We have 12 crystals that contain silver and want one whose bulk modulus is 104.71 GPa, plus or minus 3.00 GPa. One candidate at a time, we calculate it with PET-OMAD-S in UPET.

Each candidate's formation energy is already known from earlier calculations, and the table shows them.

```
candidate            formation energy (eV/atom)
Ba2Ag2CS (P-6m2)                        −0.0828
Li2AgGe (F-43m)                         −0.3432
Al3Ag (I4/mmm)                           0.0289
Mg4Ag4Sb3As (P-43m)                     −0.2353
InAg6Si (P4/mmm)                         0.0400
AlGaAg2S4 (I-4)                         −0.6411
Cu5AgSn2 (Pm)                            0.0079
Li4Cu3AgS4 (I-42m)                      −0.7166
MgAg (R-3m)                             −0.1114
Cs2InAgCl6 (Fm-3m)                      −1.4377
AgAu4 (C2/m)                            −0.0233
AlAgSiSe4 (I-4)                         −0.5119
```

So for crystals that contain silver, the earlier results suggest a rule: when the formation energy is higher, the bulk modulus is mostly higher too. We use that to pick candidates.

So we try Li2AgGe first, and the bulk modulus is 58.14 GPa.

We're under the target, so the next candidate should have a higher formation energy. InAg6Si has 0.0400 eV/atom, and it comes out at 103.95 GPa.

Since the result is within the tolerance of the target value, this is the crystal we wanted.